**Selection of a crystal by elastic constant C13 from crystals of four elements**

The aim was to find which of 12 crystals of four elements had an elastic constant C13 of 120 GPa, within 4 GPa. The elastic constant C13 was calculated for one candidate at a time with PBEsol in VASP. The mean nearest-neighbour distance of each candidate was known from earlier calculations and is listed below.

| candidate | mean nearest-neighbour distance (Å) |
|---|---|
| Sc2CuAgS4 (I-42m) | 2.3510 |
| Cd3HgSeS3 (P3m1) | 2.5456 |
| Al3GaIn2Sb6 (P3m1) | 2.6926 |
| Al3B2As3P2 (R3m) | 2.1944 |
| BaNaZr2O6 (P4/mmm) | 2.2498 |
| AlB2SbP2 (P3m1) | 2.1196 |
| SrCdSnH2 (P3m1) | 2.0434 |
| SrCuPdGe2 (I-4m2) | 2.6508 |
| Mg2HfSnO6 (R3) | 2.0356 |
| Sc3Al2InN6 (P31m) | 1.9777 |
| Al4CSN2 (I-42m) | 1.9765 |
| LuGa2InO6 (P-3m1) | 1.9881 |

Earlier results for crystals of four elements showed that those with a larger mean nearest-neighbour distance mostly had a lower elastic constant C13. This trend guided the choice of candidates.

Candidate 1, SrCdSnH2, gave an elastic constant C13 of 22 GPa.

Since the value fell short of the target, Al4CSN2 was chosen for its smaller mean nearest-neighbour distance of 1.9765 Å. Its result was 119 GPa.

This was the crystal sought, and the search for 120 GPa ended after two runs.